Searching among crystals that contain silicon for a wanted density

We search among 15 crystals that contain silicon for one whose density equals 1.5 g/cm³ to within 0.3 g/cm³. Each candidate is calculated in turn, using PET-OMat-S in UPET. The mean atomic mass is already known for every candidate, and the table below lists it.

```
candidate	structure	mean atomic mass (u)
Si3Sn4Pb	Pmm2	95.79
Ir4SiGe	R-3m	144.93
FeCoSi	P-3m1	47.62
Si2C	I4_1/amd	22.73
BaSiBH	P3m1	44.31
Li18Si7Ge	P3m1	15.16
Zn3SiGe2C3S3	P31c	41.81
HfSi3O8	Fmm2	32.56
Zr4Pd3PtSiGe3	Pm	93.77
ZrCo3Si4	Pmm2	47.55
Ca3SiTe	P-6m2	55.18
Li18Si3Sn5	P3m1	30.87
HgSiN2	P3m1	64.17
ZrWSi2Ge2	C2	79.42
Ti2ZnSi	Pmmm	47.30
```

Since earlier results for crystals that contain silicon show that a higher mean atomic mass mostly goes with a higher density, the mean atomic mass of each candidate serves as a guide in choosing which one to try.

We start with HgSiN2, for which the calculation gives 8.4 g/cm³.

That result is too high, so a crystal with a lower mean atomic mass comes next: Si2C, whose mean atomic mass is 22.73 u. It gives 2.9 g/cm³.

Because the last value is too high, the next candidate should have a lower mean atomic mass. Li18Si7Ge, at 15.16 u, is chosen and yields 1.7 g/cm³.

With that, the search is over, since this crystal matches the target within the tolerance after three runs.